The goal is a volume per atom of 31.15 Å³ for Sb2Te3 (C2/m), within 0.10 Å³. The setting varied is the pressure. Calculations use LDA in CP2K. The available settings are limited to 0, 1, 2 and 4 GPa.

The first run is at 4 GPa. It gives 28.38 Å³.

The current value is too low. It is known that pressure lowers the volume per atom. The search therefore moves to 1 GPa, which gives 30.20 Å³.

The linear estimate through the two latest points is −0.6 GPa. Rounded to an available setting, this is 0 GPa. The calculation there gives 31.09 Å³.

The target of 31.15 Å³ is reached within the tolerance. The search stops after three runs.